The task is to find the pressure at which ScAl3 (Cu3Au type) has a density of 3.37 g/cm³. A deviation of 0.01 g/cm³ is allowed. Each run uses LDA in CP2K 2026.2. Only a fixed set of settings is available. These are 0, 2.5, 5 and 10 GPa.

A first run at 10 GPa gives 3.51 g/cm³.

So far the result is too high. Since pressure raises the density, we move to 5 GPa. The result is 3.37 g/cm³. This value is close enough to the target. No further runs are needed.